Crystals that contain molybdenum and their maximum zone-centre phonon frequencies without LO shift: finding the one we needed

Here the task was to find, among 11 crystals that contain molybdenum, a crystal with a maximum zone-centre phonon frequency without LO shift of 634.9 cm⁻¹ (tolerance 20.0 cm⁻¹). We worked through them one by one with PET-OMat-S calculations in UPET.

Earlier calculations had already given us the volume per atom of all the candidates. They are listed here.

```
candidate   structure  volume per atom (Å³)
CuMo           P4/nmm                 14.07
TiMoCN            R3m                 10.08
W3Mo4            R-3m                 16.42
Al10CuMo          R-3                 15.69
CoCuRhMo        I-4m2                 12.95
ZrTaW2Mo4        R-3m                 16.68
HfMo2CN2         P3m1                 10.83
NiMoSiGe         Pmm2                 13.54
Pt6WMo2          C2/m                 15.39
Nb3AlAgMo3       Pmm2                 16.84
Mo8N5           P-4m2                 11.59
```

The choice was guided by earlier results for crystals that contain molybdenum, where those with a larger volume per atom mostly had a lower maximum zone-centre phonon frequency without LO shift.

First up was CoCuRhMo. Its maximum zone-centre phonon frequency without LO shift was 240.2 cm⁻¹. That was too low, so the next crystal had a smaller volume per atom. It was TiMoCN, with 10.08 Å³, and it gave 660.7 cm⁻¹. A straight line through the last two results put the target at a volume per atom of about 10.26 Å³. Of the crystals left, HfMo2CN2 came nearest, with 10.83 Å³, and it gave 660.0 cm⁻¹. With the result above the target, we chose Mo8N5, which had a larger volume per atom at 11.59 Å³, and got 644.4 cm⁻¹. That matched 634.9 cm⁻¹, which made this the crystal we had been after.